Among 11 crystals of space group R-3m, the goal is a band gap of 3.5 eV, within 0.2 eV. Candidates are calculated individually with HSE06 using VASP 6.6.1. Before these calculations, the structures had been relaxed with a different method, PBEsol.

For each candidate, the known mean atomic mass is given in the following table.

| candidate | mean atomic mass (u) |
|---|---|
| B6As | 19.97 |
| Cu2S | 53.05 |
| MgNiO2 | 28.75 |
| AuPt | 196.03 |
| SrCaF4 | 33.95 |
| Y2Al5InN8 | 33.72 |
| Cu2Se | 68.69 |
| Cu2O | 47.70 |
| NaLaS2 | 56.51 |
| Y2Al3In3N8 | 44.70 |
| BaPbBr6 | 102.99 |

Earlier results show that, for crystals of space group R-3m, those with a higher mean atomic mass mostly have a smaller band gap. The choice of candidates follows this. Starting with AuPt, the calculated band gap is 0.0 eV. The value is below the target. A crystal with a lower mean atomic mass is needed, so I took BaPbBr6 (mean atomic mass of 102.99 u), and it gives 0.0 eV. Too low, so the next choice is SrCaF4, whose mean atomic mass is lower at 33.95 u. The result is 9.1 eV. Drawing a straight line through the last two points, the target corresponds to a mean atomic mass near 76.44 u. The nearest remaining crystal is Cu2Se (68.69 u), which gives 1.6 eV. Fitting a straight line to the last two results suggests a mean atomic mass of about 59.89 u. Among the remaining candidates, NaLaS2 (56.51 u) is nearest, and it gives 3.4 eV. This crystal matches the target within tolerance, which ends the search.